Which of 10 crystals of four elements had an effective hole mass of 0.658 mₑ, within 0.030 mₑ? To find out, we calculated the effective hole mass of one candidate at a time, using PBE+D3(BJ) in VASP.

We began by looking up the band gap of each candidate, which earlier calculations had already provided. These values are collected here.

| candidate | structure | band gap (eV) |
|---|---|---|
| Zn3Bi2S2Cl8 | C2/m | 2.687 |
| LiBiBr2Cl2 | Cmmm | 2.632 |
| Sc3BiTe5Se | Cm | 0.455 |
| ZrHfSn2S8 | Pm | 0.849 |
| ZrTiN2Cl2 | P2/m | 1.050 |
| Hf2PtSnS8 | P2/m | 0.693 |
| Li2Be2CS | P4mm | 1.519 |
| MgPbSeS | P3m1 | 0.380 |
| Mo2TeSe2S | P2_1/m | 0.768 |
| WMoTeSe3 | Pmc2_1 | 0.737 |

We used a trend seen in earlier results for crystals of four elements: those with a larger band gap mostly had a larger effective hole mass. This guided which candidate we picked.

We began with Mo2TeSe2S and obtained an effective hole mass of 1.139 mₑ. The result was above the target. We therefore picked MgPbSeS, with a smaller band gap of 0.380 eV, and got 0.314 mₑ. A straight line through the last two results put the target at a band gap of about 0.542 eV. Of the candidates left, Sc3BiTe5Se came nearest (0.455 eV), and it gave 0.269 mₑ. The result for Sc3BiTe5Se moved away from the target, against the rule of thumb. So the band gap was not all that mattered. We continued the search. Since the value was too low, the next candidate needed a larger band gap. We took WMoTeSe3 (0.737 eV), which gave 1.030 mₑ. The last two results defined a straight line, which met the target at a band gap of about 0.599 eV. We chose Hf2PtSnS8 (0.693 eV) as the closest match and obtained 0.638 mₑ. This was the crystal we had been looking for, so the search stopped here.